The aim is to find the thickness of a film with (0001) faces at which ZnSnO3 (R-3) has a minimum direct gap of 3.864 eV, within 0.030 eV. Each run is an HSE06@PBE calculation in GPAW. Before these calculations, all structures were relaxed with r2SCAN. The available settings are 4.7, 9.4, 14 and 18.7 Å, and runs at any other setting are not possible.

A first calculation at 18.7 Å yields 3.544 eV.

Because the first run sat at the edge of the range and its value was too low, the search can only move in one direction. 14 Å is next and yields 3.639 eV.

Moving further the same way, to 4.7 Å, gives 4.204 eV.

The target lies between the results at 4.7 Å and 14 Å, so the next run is at 9.4 Å. It gives 3.860 eV.

That meets the target of 3.864 eV. Search complete.

All runs from the text above, in order of execution, are collected in the table below.

| thickness (Å) | minimum direct gap (eV) |
|---|---|
| 18.7 | 3.544 |
| 14 | 3.639 |
| 4.7 | 4.204 |
| 9.4 | 3.860 |